I am looking for the share of In replaced by Ga at which the mean nearest-neighbour distance of InAs (zinc blende) comes to 2.51 Å (within 0.01 Å), using optB88-vdW in CP2K. For this question I am limited to the settings 0, 25, 50 and 100 %, and I cannot place runs between them.

I started at 0 %, which gives 2.69 Å. Since the first value, taken at one end of the available settings, was too high, the remaining candidates all lie on a single side. Next comes 25 %, and it gives 2.59 Å. From a straight line through the two most recent points, the target should be near 45 %. Running at 50 %, the closest available setting, gives 2.57 Å. The direction was right, but the step was too short. The next run, further on at 100 %, gives 2.50 Å. With that, the target of 2.51 Å is met within the tolerance, after four runs in total.

Below is the full list of my runs up to this point, given in the order I ran them.

\begin{tabular}{lr}
\hline
share replaced (\%) & mean nearest-neighbour distance (Å) \\
\hline
0 & 2.69 \\
25 & 2.59 \\
50 & 2.57 \\
100 & 2.50 \\
\hline
\end{tabular}